Find one of 14 crystals that contain tantalum whose density is 9.11 g/cm³, within 0.40 g/cm³. You compute the candidates one after another using PBE in CP2K 2026.2. The table below lists the mean atomic mass of every candidate, which is already known.

```
candidate,mean atomic mass (u)
TaCu3Se4 (P-43m),85.9
Li2TaNbO6 (Amm2),38.4
TaN (zinc blende),97.5
HfTa (P4/mmm),179.7
HfTaO4 (Cmmm),70.6
Ta3Sn (P6_3/mmc),165.4
YTaC2 (R-3m),73.5
TaNb3P4 (Pmm2),72.9
TaAg (Cmmm),144.4
TiTaVC3 (I4mm),52.6
Ta3NbC4 (Pmm2),85.5
Ta2O5 (C2/m),63.1
TaNb2W4 (Fmm2),157.4
KLiTa2O6 (R32),50.4
```

Among crystals that contain tantalum, those with a higher mean atomic mass mostly have a higher density in earlier results, and this guides our choice.

The first candidate is Li2TaNbO6, and its density comes out as 4.45 g/cm³.

To raise the value, you take TaN, with a higher mean atomic mass (97.5 u), and obtain 12.18 g/cm³.

Joining the last two results by a straight line, you expect the target at a mean atomic mass of about 74.0 u. You pick YTaC2, at 73.5 u, and get 9.28 g/cm³.

That matches the target of 9.11 g/cm³, and the search ends after three runs.